Screening films that contain antimony by ionisation energy

Search across 8 films that contain antimony. Target ionisation energy: 5.2 eV ± 0.1 eV. Each candidate is run with LDA in CP2K 2026.2. The crystal structures used here had been relaxed with r2SCAN. Band gap of the candidates, from earlier calculations:

| candidate | crystal structure | film | band gap (eV) |
|---|---|---|---|
| In3SbAs2(100) | I-4m2 | 8.8 Å | 0.576 |
| AlInBSb3(010) | Cm | 6.2 Å | 0.166 |
| Al2GaInSbAs3(010) | Cm | 4.2 Å | 1.663 |
| In3SbAsP(010) | Cm | 4.4 Å | 1.426 |
| NaCdSb(010) | Pnma | 11.8 Å | 0.188 |
| CaZn2Sb2(10-11) | P-3m1 | 13.6 Å | 0.249 |
| Al3Ga2Sb5(11-20) | R3m | 8.7 Å | 0.724 |
| Al4SbAs3(010) | Cm | 10.3 Å | 0.744 |

The choice follows a trend seen before in films that contain antimony. A larger band gap there mostly means a higher ionisation energy.

The first crystal calculated is AlInBSb3(010), with an ionisation energy of 5.0 eV.

Result too low. Next candidate In3SbAs2(100), band gap 0.576 eV, larger than before. Result 4.8 eV.

Against expectation, In3SbAs2(100) lands further from the target. So band gap is not the only factor. Result too low. Next candidate Al4SbAs3(010), band gap 0.744 eV, larger than before. Result 5.3 eV.

That matches the target of 5.2 eV, so this crystal is the answer. Search closed after three runs.